This section searches 12 crystals of space group P6_3/mmc for a maximum zone-centre phonon frequency without LO shift of 177.7 cm⁻¹ within 20.0 cm⁻¹, calculating one candidate at a time with PBE in the unnamed plane-wave code. From earlier calculations, the mean nearest-neighbour distance of the candidates is as follows.

```json
[
  {"candidate": "Zr2SnC", "mean nearest-neighbour distance (Å)": 2.51},
  {"candidate": "InCuO2", "mean nearest-neighbour distance (Å)": 1.94},
  {"candidate": "AlW2N", "mean nearest-neighbour distance (Å)": 2.34},
  {"candidate": "TiMoN2", "mean nearest-neighbour distance (Å)": 2.15},
  {"candidate": "MgAu3", "mean nearest-neighbour distance (Å)": 2.90},
  {"candidate": "HfTiSi", "mean nearest-neighbour distance (Å)": 2.69},
  {"candidate": "WMoN2", "mean nearest-neighbour distance (Å)": 2.18},
  {"candidate": "Hf2SnC", "mean nearest-neighbour distance (Å)": 2.49},
  {"candidate": "MgCd3", "mean nearest-neighbour distance (Å)": 3.13},
  {"candidate": "Ti2SnC", "mean nearest-neighbour distance (Å)": 2.35},
  {"candidate": "BaZrTe3", "mean nearest-neighbour distance (Å)": 3.11},
  {"candidate": "NiAgO2", "mean nearest-neighbour distance (Å)": 2.00}
]
```

For crystals of space group P6_3/mmc, previous calculations indicate that the maximum zone-centre phonon frequency without LO shift is mostly lower where the mean nearest-neighbour distance is larger. The candidates are selected on this basis.

The search begins with InCuO2. Its maximum zone-centre phonon frequency without LO shift is 676.4 cm⁻¹. Too high a result calls for a larger mean nearest-neighbour distance. The candidate BaZrTe3, at 3.11 Å, gives 227.3 cm⁻¹. Being above the target, the result points to a crystal with a larger mean nearest-neighbour distance. For MgCd3, with 3.13 Å, the calculation gives 180.6 cm⁻¹. This is the crystal that was looked for, and the search stops here.